Among 14 crystals that contain indium, we look for a bulk modulus of 150 GPa, within 4 GPa, and run PET-MAD-S 1.6 in UPET on one candidate at a time. Previous calculations supply the mean nearest-neighbour distance for each candidate, listed here.

| candidate | mean nearest-neighbour distance (Å) |
|---|---|
| Y2GaInN4 (P4/mmm) | 2.26 |
| GaInBiSb (P3m1) | 2.77 |
| In2SbP (Cm) | 2.63 |
| GaIn3N4 (Pm) | 2.06 |
| GaInB2Sb4 (Cm) | 2.42 |
| AlIn2AsN2 (Cm) | 2.13 |
| AlInSbN (Cm) | 2.18 |
| GaIn3Sb2As2 (P3m1) | 2.62 |
| LiIn2Cu3 (P-3m1) | 2.52 |
| InBSb2 (R3m) | 2.43 |
| AlIn5SbAs3P2 (P1) | 2.53 |
| YV2InO8 (I-4) | 1.82 |
| InB3As4 (P-43m) | 2.20 |
| Sc4InN5 (C2/m) | 2.23 |

The search draws on earlier results for crystals that contain indium, in which the bulk modulus is mostly lower where the mean nearest-neighbour distance is larger. For LiIn2Cu3, the first candidate, we obtain a bulk modulus of 64 GPa. The result falls short of the target. We therefore pick GaIn3N4, whose mean nearest-neighbour distance is smaller at 2.06 Å, and obtain 149 GPa. GaIn3N4 yields 149 GPa and so meets the target. The search takes two runs.